At which pressure does the density of Ba2ZrTiO6 (P4/mmm) come to 6.52 g/cm³, within 0.03 g/cm³? Calculations with PBEsol, carried out in ABINIT 10.8.3, are used to answer this. Calculations can be carried out only at the following settings: 0, 4, 8, 12 and 16 GPa.

The first run, at 4 GPa, gives 6.38 g/cm³.

With the value too low, the choice of the next setting follows from physics: pressure raises the density. The run at 12 GPa gives 6.64 g/cm³.

Drawing a straight line through the last two points puts the target near 8.3 GPa. The next run is therefore made at 8 GPa, the nearest available setting, and gives 6.51 g/cm³.

This is within the tolerance, and the search ends here.